The task is to find which of 12 crystals of space group Fmm2 has a Young's modulus of 253 GPa, within 4 GPa. For this, the Young's modulus of one candidate after another is calculated with PET-OMAD-S, using UPET 0.3.1. Before the search is started, the known values of volume per atom for the candidates are listed, taken from earlier calculations.

```
candidate     volume per atom (Å³)
CuPd5As2P2                    17.4
Cs2Cu2Br3Cl3                  27.6
Zr3HfGa2                      19.6
Ge3Sn                         27.1
Si3Ge                         21.8
Al4In4Sb7As                   30.8
Cs2TeBr3Cl3                   33.9
SiGe2Sn2Pb3                   31.8
Si3Ge2Sn2Pb                   26.2
GaInAg2Te4                    31.6
TaW2Mo2                       15.9
CuAg11Sn4                     17.8
```

From earlier results it is known that, for crystals of space group Fmm2, the Young's modulus is mostly lower when the volume per atom is larger. This rule, which is limited to crystals of space group Fmm2, is followed here.

The search is started with Al4In4Sb7As. Its Young's modulus comes out as 60 GPa. The value is too low. The next candidate is therefore TaW2Mo2, whose volume per atom of 15.9 Å³ is smaller, and 251 GPa is found for it. The crystal that was sought has thus been found.